The task: find the pressure at which InCuO2 (R-3m) has a density of 6.73 g/cm³, to within 0.01 g/cm³. Each run is a PBEsol calculation in Quantum ESPRESSO. Keep in mind that runs can be done at 0, 1.5, 3 and 6 GPa and nowhere in between.

The search begins at 0 GPa, which gives 6.44 g/cm³. The current value is too low. Since pressure raises the density, we choose 1.5 GPa, and the result is 6.52 g/cm³.

Draw a straight line through the last two results: it hits the target near 5.4 GPa. The nearest setting we can use is 6 GPa, and it gives 6.73 g/cm³. This meets the target within the tolerance, and the search ends.